At what thickness of a film with (001) faces does the density of states near the Fermi level of VNi2 (Immm) reach 2.11 states/eV per atom, within 0.05 states/eV per atom? Calculations with PBE in SIESTA answer this. For this search, the available settings are 3.8, 7.5, 11.3 and 15 Å. Values in between cannot be calculated.

At 7.5 Å, the first run gives 1.47 states/eV per atom.

This falls short of the target. A single point cannot show the way. At 15 Å, the second run gives 1.14 states/eV per atom.

Wrong direction. We turn around and try 3.8 Å, which gives 2.12 states/eV per atom.

The result matches 2.11 states/eV per atom within the tolerance. We stop here.

The next table collects the runs described above. Their order is the order in which they were made.

| thickness (Å) | DOS within 0.2 eV of the Fermi level (states/eV per atom) |
|---|---|
| 7.5 | 1.47 |
| 15 | 1.14 |
| 3.8 | 2.12 |